Finding the biaxial strain in the (001) plane at which CaIn2Si2 (P4mm) reaches a target density

Which biaxial strain in the (001) plane gives CaIn2Si2 (P4mm) a density of 3.88 g/cm³, allowing 0.01 g/cm³? The answer comes from calculations with PBEsol, run in Quantum ESPRESSO. Runs can only be done at 0, +1, +2 and +3 %. Nothing in between is available.

The search begins at 0 %, with a result of 3.99 g/cm³.

So far the result is too high. It is known that stretching a crystal usually lowers its density. This points to +2 % as the next setting, and it gives 3.88 g/cm³.

This lies within the tolerance, and the search ends.